Calculations with r2SCAN in VASP, done for one candidate at a time, are used to find which of 12 tin-doped crystals has a substitution energy of -0.887 eV, within 0.200 eV. Earlier calculations give the following values of change in volume per atom for the candidates.

| candidate | crystal structure | defect | change in volume (%) |
|---|---|---|---|
| Al4GaInAs6 | C222 | Sn-doped, cell of 24 atoms | 2.4 |
| PbO2 | Pnma | Sn-doped, cell of 24 atoms | -1.6 |
| TiSb2 | I4/mcm | Sn-doped, cell of 24 atoms | -0.1 |
| TiS | NiAs type | Sn-doped, cell of 36 atoms | 3.7 |
| GaBO3 | R-3c | Sn-doped, cell of 40 atoms | 4.2 |
| GaIn2Sb2As | P3m1 | Sn-doped, cell of 24 atoms | -0.3 |
| Rh | fcc | Sn-doped, cell of 27 atoms | 1.5 |
| HfTiN2 | P4/mmm | Sn-doped, cell of 32 atoms | 1.9 |
| NbMoAs2 | P-3m1 | Sn-doped, cell of 32 atoms | 1.4 |
| BaCu2As2 | I4/mmm | Sn-doped, cell of 25 atoms | 1.4 |
| Na3BiO4 | P2/c | Sn-doped, cell of 32 atoms | -0.7 |
| Ti2SbP | P6_3/mmc | Sn-doped, cell of 32 atoms | 0.1 |

Among tin-doped crystals, a larger change in volume per atom has mostly gone with a higher substitution energy in earlier results, and the search uses this as a guide.

For Sn-doped GaBO3, the first candidate, the result is 3.033 eV. This is too high, so a crystal with a smaller change in volume per atom comes next: Sn-doped NbMoAs2, whose change in volume per atom is 1.4 %. It gives 1.561 eV. The next candidate, Sn-doped GaIn2Sb2As, has a smaller change in volume per atom (-0.3 %), as the last result was too high. It gives 0.801 eV. Too high. Moving to a smaller change in volume per atom, the next choice is Sn-doped PbO2 (-1.6 %), which yields -2.248 eV. A straight line through the last two results puts the target at a change in volume per atom of about -1.0 %. Of the candidates left, Sn-doped Na3BiO4 comes nearest (-0.7 %), and it gives -0.928 eV. With this crystal found, the search is complete after five runs.